Among 10 crystals that contain lanthanum, I searched for one with a band gap of 1.839 eV, within 0.100 eV. The calculations used PBE in VASP, one candidate per run. I looked up the formation energy for each candidate in earlier calculations. The table below lists them.

| candidate | structure | formation energy (eV/atom) |
|---|---|---|
| La2MgCu2 | P4/mbm | -0.201 |
| LaPd2As2 | I4/mmm | -0.911 |
| La4AlFe3O12 | Im-3m | -2.585 |
| LaGdSO2 | P3m1 | -3.159 |
| Li2LaCd | Heusler | -0.102 |
| LaLuSc2Al4O12 | C2/m | -3.207 |
| Ba2NaLaTi4O12 | P4/mmm | -3.056 |
| BaLa3Sb3S | P-6m2 | -1.238 |
| KLaTa2O6 | P4/mmm | -2.788 |
| La3Si2N3O4 | Immm | -2.195 |

Earlier results tell us something about crystals that contain lanthanum. When the formation energy is higher, the band gap is mostly smaller. I relied on that.

The first candidate is La4AlFe3O12. Its band gap comes out as 0.000 eV. Too low, so I picked LaLuSc2Al4O12, whose formation energy is lower at -3.207 eV/atom. Its result is 3.739 eV. The linear estimate from the last two results points to a formation energy near -2.891 eV/atom. The closest remaining candidate is KLaTa2O6, with -2.788 eV/atom. Its result is 0.000 eV. Joining the last two results with a straight line, the target falls at a formation energy of about -2.994 eV/atom. Of the remaining crystals, Ba2NaLaTi4O12 is closest, at -3.056 eV/atom. It gives 1.781 eV. So this is the crystal that meets 1.839 eV.